Which of 10 crystals that contain selenium has a Young's modulus of 76 GPa, to within 2 GPa? We calculate the Young's modulus with PBE in VASP 6.6.1, one candidate at a time. Earlier calculations have already provided the volume per atom for all candidates. They are collected in the following table.

| candidate | structure | volume per atom (Å³) |
|---|---|---|
| CaTiSeO2 | P3m1 | 15.2 |
| SiSe2 | I-42d | 27.4 |
| MgHgTeSe | Pmm2 | 32.1 |
| AgSe3 | Im-3m | 21.6 |
| Cd4SeS3 | P-43m | 27.0 |
| MgPb2Se2S | P-3m1 | 26.0 |
| MnCdSe2 | R3m | 27.7 |
| MgZnSe2 | P6_3mc | 25.3 |
| Zn3Te2Se | Imm2 | 27.4 |
| MgSnSe2 | P4/mmm | 24.8 |

Among crystals that contain selenium, a larger volume per atom has mostly gone together with a lower Young's modulus in earlier results, and this guides our choice.

Starting with Cd4SeS3, we obtain 45 GPa. The value lies below the target. Moving to a smaller volume per atom, we calculate AgSe3, whose volume per atom is 21.6 Å³, and get 77 GPa. That is close enough to the target of 76 GPa, so this crystal is our answer.